# Ta2Nb3N5 (P-6m2): solving for the biaxial strain in the (0001) plane that yields a given volume per atom

The question here is at which biaxial strain in the (0001) plane the volume per atom of Ta2Nb3N5 (P-6m2) reaches 10.66 Å³, within 0.02 Å³. We answer it with PBE calculations in the unnamed plane-wave code. The settings available for a run are -2.25, -1.5, -0.75 and 0 %, and nothing in between.

Running at 0 % first, we obtain 10.94 Å³.

The result so far is too high. Since stretching a crystal usually gives it more volume, the next run moves to -1.5 %, which gives 10.67 Å³.

This is within the tolerance of the target, so the search stops here.